The goal is a volume per atom of 24.72 Å³ for GeSb2Se4 (I-4m2), with a tolerance of 0.03 Å³. We vary the pressure and calculate each case with LDA in VASP. The available settings are limited to 0, 0.5, 1 and 1.5 GPa. Other settings cannot be computed.

The search begins at 0 GPa, and this run gives 24.92 Å³. Here the result is too high. Since pressure lowers the volume per atom, we can tell where to look rather than guess. The next run uses 0.5 GPa, and it yields 24.73 Å³. That value is near enough to the target, so we stop after two runs.